The question is which of 11 crystals that contain silicon has a minimum direct gap of 1.116 eV, within 0.200 eV. We calculate the minimum direct gap for one candidate at a time, with r2SCAN+rVV10 in VASP 6.6.1. All structures come from a preceding relaxation carried out with PBEsol. We already know the mean atomic mass of all candidates, as listed here.

```
candidate,structure,mean atomic mass (u)
SnSiO4,P2_12_12,35.13
HfSi3O8,Immm,32.56
Si3GeO8,P-4,23.74
Si3Ge4Sn3,Cm,73.09
SiGe,Cm,50.36
WSiO4,I4_1md,45.99
HfSi2N4,R3m,41.53
HfTi2SiO8,Pmmm,35.86
Si2Ge3SnN8,Pm,36.06
Ti2SiGeN4O2,P1,28.45
ZrSi3O8,C2,25.29
```

Previous results for crystals that contain silicon suggest a rule we can use here: a higher mean atomic mass mostly comes with a smaller minimum direct gap. We pick candidates accordingly. We begin with Si3GeO8. Result: 5.748 eV. Since we are above the target, we move to a higher mean atomic mass. SiGe, at 50.36 u, gives 0.982 eV. This value matches the target of 1.116 eV, so the crystal is the one sought, and we stop here.